### A target formation energy among crystals of space group P3m1 that contain sulfur

Among 12 crystals of space group P3m1 that contain sulfur, which one has a formation energy of −1.116 eV/atom? The tolerance is 0.040 eV/atom. Candidates are calculated one after another with r2SCAN+D3(BJ) in GPAW. The table below gives the volume per atom of each candidate, taken from earlier calculations.

| candidate | volume per atom (Å³) |
|---|---|
| Pt4Se5S3 | 20.0 |
| MoSeS | 19.1 |
| Pt5Te3Se6S | 21.6 |
| Mo2TeSe2S | 20.8 |
| TaWSe3S | 20.6 |
| TiSnSe3S | 23.2 |
| Ge4TeSe4S3 | 22.2 |
| Ta3MoSeS7 | 19.4 |
| TiWSeS3 | 19.1 |
| Ga4Hg4Se7S | 24.9 |
| W4TeSe4S3 | 20.0 |
| TiPtSe3S | 21.2 |

Earlier results for crystals of space group P3m1 that contain sulfur show that those with a larger volume per atom mostly have a higher formation energy. This trend guides the choice of candidates.

We start with Ge4TeSe4S3. The calculation gives −0.186 eV/atom.

The target is lower than this result. A candidate with a smaller volume per atom is therefore chosen. TiWSeS3, at 19.1 Å³, gives −1.116 eV/atom.

This is the crystal that was looked for. No further candidates need to be checked.